Calculations with LDA in VASP are used to find the strain along [111] under uniaxial stress at which GaSb (zinc blende) attains a uniaxial stress of -2.873 GPa, to within 0.300 GPa. Runs can be carried out at -3, -1.5, +1.5 and +3 %, and at no other setting.

Starting at +1.5 %, the calculation returns 1.434 GPa.

It is known that more stretching needs more tensile stress. As the result so far is too high, the search moves to -1.5 %, where the value is -1.512 GPa.

By a linear estimate through the last two points, the target lies at about -2.9 %. The next run therefore uses -3 % and gives -2.931 GPa.

With the result inside the tolerance, the search is complete after three runs.